There are 11 candidates, all of them films with (11-20) faces. We want one with an electron affinity of 3.59 eV, accurate to 0.05 eV. The calculations use revPBE, run in GPAW 26.7.0. All crystal structures had been optimized with PBE before the calculations. Before starting, we collect the band gap of each candidate. These results come from earlier calculations and appear in the table below.

```
candidate           crystal structure                    film  band gap (eV)
YAlO3(11-20)                        –  11 Å, O at the surface          4.087
GaInSbAs(11-20)                   R3m                   8.8 Å          0.775
MgSnBi2(11-20)                    R3m                   4.8 Å          0.671
AlIn2As3(11-20)                  P3m1                   6.4 Å          0.573
InBP2(11-20)                      R3m                   7.4 Å          0.616
ZnCdSeS(11-20)                   P3m1                   4.1 Å          2.558
MgPbSeS(11-20)                    R3m                   8.1 Å          2.000
GaInP2(11-20)                    P3m1                   4.0 Å          1.992
Mg2Zn8Se5S5(11-20)                  –  8 Å, Se at the surface          2.553
Mg2Zn8Te5S5(11-20)                  –  8 Å, Te at the surface          2.396
ZnS(11-20)                   wurtzite                   7.7 Å          2.740
```

Earlier results for films with (11-20) faces show a trend. Those with a larger band gap mostly have a smaller electron affinity. We use this to guide the choice.

The first candidate is AlIn2As3(11-20). Its electron affinity comes out as 4.44 eV. This is too high. So we choose a crystal with a larger band gap: MgPbSeS(11-20), with 2.000 eV. It gives 3.08 eV. This is too low. So we choose a crystal with a smaller band gap: MgSnBi2(11-20), with 0.671 eV. It gives 3.77 eV. A linear estimate from the last two results suggests a band gap of about 1.018 eV. Among those left, GaInSbAs(11-20) is nearest, at 0.775 eV. Its result is 3.89 eV. With GaInSbAs(11-20), the search took a step backwards. The band gap is evidently not the only influence. We keep searching. We are above the target. We therefore move to a larger band gap. The candidate GaInP2(11-20) has 1.992 eV and gives 3.61 eV. The result agrees with the target 3.59 eV within the tolerance. The search ends with this crystal after five runs.